Selection among films that contain palladium by density of states near the Fermi level

This memo records a search among 8 films that contain palladium for a density of states near the Fermi level of 0.49 states/eV per atom within 0.01 states/eV per atom, calculating one candidate at a time with PBE in SIESTA. For each candidate, mean nearest-neighbour distance is already available from earlier calculations:

```
candidate	crystal structure	film	mean nearest-neighbour distance (Å)
Ni2Pd2Si3Ge(010)	–	11 Å, Ge at the surface	2.3844
LaPd2Ge2(100)	I4/mmm	6.6 Å	2.6539
AlPd(110)	CsCl type	8.6 Å	2.6016
Ni2Pd2Si2GeSn(010)	–	12 Å, Sn at the surface	2.4228
Ba6Sr4Pd5O15(100)	–	10 Å, Sr at the surface	2.2099
NiPdGe2(100)	Pmn2_1	8.8 Å	2.4248
Ba6Ca4Pd5O15(100)	–	10 Å, Ca at the surface	2.1952
SrPd2As2(100)	I4/mmm	4.4 Å	2.6165
```

Among films that contain palladium, mean nearest-neighbour distance and density of states near the Fermi level mostly rise together in earlier results: a larger mean nearest-neighbour distance goes with a higher density of states near the Fermi level. The search uses this. First run: NiPdGe2(100), giving 0.51 states/eV per atom. The result is above the target, so the next candidate has a smaller mean nearest-neighbour distance: Ni2Pd2Si2GeSn(010), at 2.4228 Å. It gives 0.50 states/eV per atom. This crystal satisfies the requirement, so no further candidates are checked. Total: two runs.